**Which biaxial strain in the (111) plane gives CsH (CsCl type) the wanted minimum direct gap**

The question here is which biaxial strain in the (111) plane brings the minimum direct gap of CsH (CsCl type) to 2.439 eV, within 0.004 eV. I ran PBEsol in VASP to find it. The available runs cover 0, +1, +2 and +3 % and nothing in between.

My first calculation is at 0 %. It gives 2.497 eV. My first run used a setting at one end of the available range, and the value came out too high. That left only the settings on one side. I ran +1 % next, and it gave 2.467 eV. Drawing a straight line through the last two results puts the target at about +1.9 %. At +2 %, the nearest setting I can use, the result is 2.441 eV. This result meets the target within the tolerance, and three runs were enough.